The question is at which biaxial strain in the (0001) plane the volume per atom of TaNbCN (P3m1) reaches 11.12 Å³, within 0.01 Å³. Calculations with PBE in VASP 6.6.1 are used to answer it. The accessible settings are limited to -0.5, 0, +0.5 and +1 %, and the answer is therefore confined to these values.

At -0.5 %, the result was 10.88 Å³. Since the value so far is too low and stretching a crystal usually gives it more volume, the search continued with +0.5 %. This run gave 11.04 Å³.

The last two results, joined by a straight line, indicate roughly +1.00 %. At +1 %, the closest setting, the result was 11.12 Å³. This result falls within the accepted tolerance around the target of 11.12 Å³. No further setting was tested.